In this protocol the linear thermal expansion coefficient at 300 K of 15 crystals of space group P6_3/mmc is calculated one crystal after the other with PET-OMAD-S in UPET 0.3.1 until one of them reaches 25.6 ×10⁻⁶/K within 1.0 ×10⁻⁶/K. The starting point is the shear modulus of the candidates, taken from earlier calculations and given in the following table.

| candidate | shear modulus (GPa) |
|---|---|
| ZrBeSi | 117.37 |
| ScOs2 | 66.72 |
| Na3As | 13.91 |
| KCuTe | 19.52 |
| GaCuO2 | 55.49 |
| CoAgO2 | 63.40 |
| TiBeSi | 80.60 |
| KHgAs | 17.38 |
| RbAuTe | 15.85 |
| Li3As | 30.02 |
| K3As | 6.55 |
| K3Sb | 6.46 |
| Ti3Ga | 57.84 |
| LiO | 54.30 |
| BaAgAs | 29.32 |

Among crystals of space group P6_3/mmc, a higher shear modulus has in earlier results mostly gone together with a smaller linear thermal expansion coefficient at 300 K. The search uses this to decide which candidate to try. The calculation for ScOs2, the first candidate, yields 6.5 ×10⁻⁶/K. The result is below the target, so we continue with KCuTe, a candidate with a lower shear modulus (19.52 GPa), and obtain 24.9 ×10⁻⁶/K. This crystal thus meets the target within the tolerance, which concludes the search after two runs.